Calculations with PBE in VASP, performed for one candidate at a time, were used to find which of 10 crystals that contain cerium has a density of states near the Fermi level of 1.21 states/eV per atom, within 0.08 states/eV per atom. As a starting point, the following table gives the mean nearest-neighbour distance of each candidate from earlier calculations.

```json
[
  {"candidate": "Ce2ZrCoO6", "structure": "Fm-3m", "mean nearest-neighbour distance (Å)": 2.12},
  {"candidate": "CeZnCu", "structure": "Imm2", "mean nearest-neighbour distance (Å)": 2.76},
  {"candidate": "Ce2Al2SiGe", "structure": "Imm2", "mean nearest-neighbour distance (Å)": 2.69},
  {"candidate": "CeCo2SiGe", "structure": "I4mm", "mean nearest-neighbour distance (Å)": 2.46},
  {"candidate": "Ce4Cu2AgAu", "structure": "Pmmm", "mean nearest-neighbour distance (Å)": 2.96},
  {"candidate": "Ce2InNi2", "structure": "P4/mbm", "mean nearest-neighbour distance (Å)": 2.79},
  {"candidate": "Ce3GaBr3", "structure": "Pm-3m", "mean nearest-neighbour distance (Å)": 3.01},
  {"candidate": "LaCeTa2S2", "structure": "P4mm", "mean nearest-neighbour distance (Å)": 2.76},
  {"candidate": "Ce3Al", "structure": "P6_3/mmc", "mean nearest-neighbour distance (Å)": 3.03},
  {"candidate": "CeNiSi2", "structure": "Cmcm", "mean nearest-neighbour distance (Å)": 2.50}
]
```

For crystals that contain cerium, earlier results indicate that the density of states near the Fermi level is mostly higher where the mean nearest-neighbour distance is larger. This served as a guide in the search.

The first candidate, Ce3Al, gives a density of states near the Fermi level of 3.35 states/eV per atom. With the value above the target, we turned to CeCo2SiGe, whose mean nearest-neighbour distance is smaller at 2.46 Å, giving 1.23 states/eV per atom. This crystal is therefore the one sought, and the search ended after two runs.